At which biaxial strain in the (001) plane does the density of NbIr2BiS8 (Pmn2_1) reach 6.467 g/cm³, within 0.006 g/cm³? Calculations with PBE+D3(BJ) in the unnamed plane-wave code are used to answer this. Calculations are available at -2, -1, 0, +1 and +2 % and at no other settings.

Starting at 0 % gives a value of 6.552 g/cm³. So far the result is too high. It is known that stretching a crystal usually lowers its density, and this points the search toward +1 %. The value there is 6.485 g/cm³. The last step went in the right direction but not far enough, so the next run goes further, to +2 %. It gives 6.456 g/cm³. Both +1 % and +2 %, adjacent in the list of settings, give results on opposite sides of the target of 6.467 g/cm³, and neither is close enough. The nearer is +2 %, with 6.456 g/cm³. Interpolating linearly between them gives about +1.6 %.